This workflow looks for the biaxial strain in the (100) plane that brings the mean nearest-neighbour distance of Zr2HfN3 (Immm) to 2.2506 Å, with a tolerance of 0.0010 Å. The calculations use r2SCAN in the unnamed code. Only the settings -1, 0, +1 and +2 % can be computed.

Starting at 0 %, the calculation returns 2.2633 Å.

Because stretching a crystal usually moves its atoms apart, and the value so far is too high, the workflow moves to -1 %. This run gives 2.2511 Å. The search is complete after two runs, because this value is within the tolerance.